## Finding a target band gap among crystals that contain potassium

We look for a band gap of 9.724 eV, within 0.300 eV, among 12 crystals that contain potassium. Each candidate is calculated in turn with HSE06 in Quantum ESPRESSO. Structural relaxation was done first, with r2SCAN, and the calculations here were run on the resulting structures. The table below gives the known mean atomic mass of each candidate.

\begin{tabular}{lr}
\hline
candidate & mean atomic mass (u) \\
\hline
KNaNiF6 (F-43m) & 26.1 \\
K2ZrO3 (Pnma) & 36.2 \\
KIrS2 (P-3m1) & 73.9 \\
K2Na2I2O (I4/mmm) & 56.3 \\
KClO3 (R3m) & 24.5 \\
K2NiF6 (Fm-3m) & 27.9 \\
Rb2KScF6 (I4/m) & 36.9 \\
K3P (P6\_3/mmc) & 37.1 \\
KMgF3 (cubic perovskite) & 24.1 \\
K3PCl6 (Fm-3m) & 36.1 \\
K2NiCl4 (P4/mmm) & 39.8 \\
Cs5KS6 (Amm2) & 74.7 \\
\hline
\end{tabular}

The choice is guided by a trend seen earlier for crystals that contain potassium. Those with a higher mean atomic mass mostly show a smaller band gap.

The first candidate is K3PCl6, with a band gap of 3.849 eV. That is below the target, so the next candidate has a lower mean atomic mass: KMgF3, at 24.1 u. It gives 9.572 eV. So this crystal meets the target 9.724 eV, and no further candidates need to be checked.